The task is to find, among 13 crystals of two elements, a crystal whose effective hole mass is 0.199 mₑ within 0.020 mₑ. I run TASK in GPAW for one candidate after another. Before these calculations, I relaxed the crystal structures with a different method, PBEsol.

For each candidate, the minimum direct gap is known from earlier work, and I collect the values in the following table.

| candidate | minimum direct gap (eV) |
|---|---|
| InAs (zinc blende) | 0.7 |
| AlN (wurtzite) | 5.8 |
| GaP (zinc blende) | 3.3 |
| AlP (zinc blende) | 4.8 |
| CdS (wurtzite) | 2.7 |
| Si5Sn (P3m1) | 1.1 |
| GaP (wurtzite) | 2.3 |
| CsAu (CsCl type) | 2.7 |
| SrS (rock salt) | 4.4 |
| BAs (zinc blende) | 3.5 |
| ZnS (zinc blende) | 3.9 |
| BP (zinc blende) | 3.6 |
| BeTe (zinc blende) | 4.7 |

Earlier results for crystals of two elements show that those with a larger minimum direct gap mostly have a larger effective hole mass. I use this to choose the next candidate. Starting with AlN, I find 0.711 mₑ. Since the value is too high, I move to Si5Sn, whose minimum direct gap is smaller at 1.1 eV. The result is 0.188 mₑ. This is the crystal I was looking for, so the search ends after two runs.